## Tuning the volume per atom of TiC (rock salt) by pressure

Which pressure gives TiC (rock salt) a volume per atom of 9.674 Å³, to within 0.020 Å³? Calculations with GFN1-xTB in tblite are used to find out. Consider only 0, 4, 8 and 12 GPa, since runs at any other setting are not possible here.

The run at 0 GPa returns 9.800 Å³.

With the value too high, the next setting is chosen on the side indicated by the fact that pressure lowers the volume per atom. This is 4 GPa, and the result is 9.661 Å³.

This lies within the tolerance, and the search ends.

The exact value 9.674 Å³ corresponds, by interpolation between runs, to about 3.63 GPa.